### Screening crystals that contain indium for a given longitudinal speed of sound

We search 12 crystals that contain indium for a longitudinal speed of sound of 4.9 km/s, within 0.2 km/s, calculating one candidate after another with PET-OMat-S as implemented in UPET. Below we list the mean atomic mass, which is already available for all candidates.

\begin{tabular}{lrr}
\hline
candidate & structure & mean atomic mass (u) \\
\hline
In2CuAgSe2S2 & C2 & 78 \\
AlGaIn3As4P & Cm & 77 \\
Ga2In2AsP3 & Amm2 & 67 \\
Ga3InSb2As2 & Amm2 & 90 \\
AlGa3In2P6 & Pm & 54 \\
YIn3N4 & Cmmm & 61 \\
Sc2InN3 & I4/mmm & 41 \\
AlGaIn2As4 & Pmm2 & 78 \\
Sc3AlInN5 & C2/c & 35 \\
Sc2Ga2InN5 & R-3m & 41 \\
LaIn3 & Cu3Au type & 121 \\
In2Co & P4/mmm & 96 \\
\hline
\end{tabular}

Earlier work on crystals that contain indium suggests a helpful rule for them: where the mean atomic mass is higher, the longitudinal speed of sound is mostly lower. This guides the choice. Our first calculation, for Sc3AlInN5, yields 8.4 km/s. Since the result is above the target, the next candidate should have a higher mean atomic mass. We pick Ga3InSb2As2 (90 u), which gives 4.0 km/s. That is too low, so we turn to a crystal with a lower mean atomic mass: AlGaIn3As4P, whose mean atomic mass is 77 u. It gives 4.5 km/s. A linear estimate through the two most recent results gives a mean atomic mass of about 67 u. Of the candidates still available, Ga2In2AsP3 lies nearest at 67 u, and its result is 4.9 km/s. So this crystal is the one sought, found in four runs.